At which thickness of a film with (101) faces does the mean nearest-neighbour distance of Al2Cu (I4/mcm) come to 2.465 Å, within 0.001 Å? We answer this with PET-OMAD-S calculations in UPET. At present, runs can be done only at 3.8, 5.7, 7.6 and 9.5 Å.

Starting at 7.6 Å gives 2.483 Å. Too high. One point gives no direction, so the second run is at 5.7 Å, giving 2.470 Å.

The change went the right way but not far enough. Moving on to 3.8 Å gives 2.465 Å. This is close enough to the target, and the search ends after three runs.